At which biaxial strain in the (001) plane does the band gap of GaCuPCl (I2_12_12_1) reach 0.84 eV, within 0.01 eV? Calculations with PBEsol in GPAW answer this. Geometries come from an earlier relaxation with PBE. Runs are possible only at -1.5, -1, -0.5 and 0 %.

At -1.5 %, the first run gives 0.66 eV.

Too low: that was the outcome of the first run, made at the end of the available range. With the search now confined to one side, -1 % is tried next and gives 0.72 eV.

A straight line through the last two runs reaches the target at about 0.00 %. The nearest available setting, 0 %, gives 0.84 eV.

The target of 0.84 eV is met within the tolerance, and the search is complete after three runs.

The table gives every run in order of execution.

```
strain (%),band gap (eV)
-1.5,0.66
-1,0.72
0,0.84
```